Biaxial strain in the (001) plane needed for a given mean nearest-neighbour distance in NaLaZr2O6 (I-42m)

For NaLaZr2O6 (I-42m), the aim is to locate the biaxial strain in the (001) plane at which the mean nearest-neighbour distance equals 2.200 Å within 0.002 Å. The runs below were done with PBE in VASP 6.6.1. For this question the available runs cover -3, -1.5, 0, +1.5 and +3 % only.

The opening run is made at 0 % and comes out at 2.195 Å.

Given that stretching a crystal usually moves its atoms apart, a result that is too low calls for a move toward +1.5 %. The run there gives 2.200 Å. This meets the target of 2.200 Å within the tolerance, and the search is complete.